Our task is to find the pressure at which SrSnO3 (Imma) has a density of 6.561 g/cm³, within 0.020 g/cm³. Calculations with PET-MAD-S 1.6, run in UPET, will answer it. Only the settings 0, 2.5, 5, 7.5 and 10 GPa are open to calculation, and no values in between can be tried.

We begin at 0 GPa and obtain 6.366 g/cm³. So far the value is too low. Physics gives a clear hint here: pressure raises the density. Following that hint, we move to 2.5 GPa and obtain 6.465 g/cm³.

Drawing a straight line through the last two results, we expect the target at roughly 4.9 GPa. We run at 5 GPa, the closest available setting, and obtain 6.560 g/cm³. We have our answer: 5 GPa, giving 6.560 g/cm³. It took three runs to get there.